## Tuning the minimum direct gap of SbAsN2 (single layer) through the biaxial strain in its plane

We now ask at which biaxial strain in its plane the minimum direct gap of SbAsN2 (single layer) reaches 1.82 eV, to within 0.01 eV, and we answer this with calculations using PBE in VASP 6.6.1. Here the choice is limited: a run can be performed at 0, +0.75, +1.5 and +2.25 %, and at no other setting.

The search opens with a run at 0 %, which gives 1.85 eV.

A value that is too high at an end of the range tells us which way to go, since settings exist on one side only. The next step is +0.75 %, and this run gives 1.82 eV.

Since this is within the tolerance of the target, the search ends at this point.